The question is which of 14 crystals of space group Cm has a band gap of 2.14 eV within 0.09 eV. To answer it, we calculate the band gap with WC in GPAW 26.7.0, taking the candidates one by one. All crystal structures had first been relaxed with PBE, and the calculations were then carried out on those structures. The mean atomic mass of each candidate is known beforehand and is listed below.

```
candidate   mean atomic mass (u)
Zr3HfC2N2                  63.02
Ge2Sb2Te4S                103.47
SiGeN2O                    28.95
In2SiGeO7                  40.21
YAlGaN3                    37.94
GeSn5O6                    63.51
Mg6Te5S                    67.99
Ge2Bi2Te4S                122.85
TaNb2N3                    68.13
GaIn3O6                    51.02
Si11Sn                     35.64
Ga3In3AsP5                 65.29
Hg6Te5S                   156.13
MgZn5O6                    37.27
```

For crystals of space group Cm, earlier results suggest that the mean atomic mass and the band gap tend to move in opposite directions: a higher mean atomic mass mostly comes with a smaller band gap. This helps us choose among the candidates.

The search opens with Hg6Te5S, whose calculated band gap is 0.00 eV.

To raise the result, a candidate with a lower mean atomic mass is selected: TaNb2N3 (68.13 u), giving 0.00 eV.

Since the value is too low, the search turns to a lower mean atomic mass, choosing SiGeN2O (28.95 u). It gives 3.38 eV.

If we draw a straight line through the last two results, the target falls at a mean atomic mass of roughly 43.32 u. The closest remaining candidate is In2SiGeO7, at 40.21 u, which yields 2.10 eV.

Since this is within the tolerance of the target, this crystal is the one we were looking for.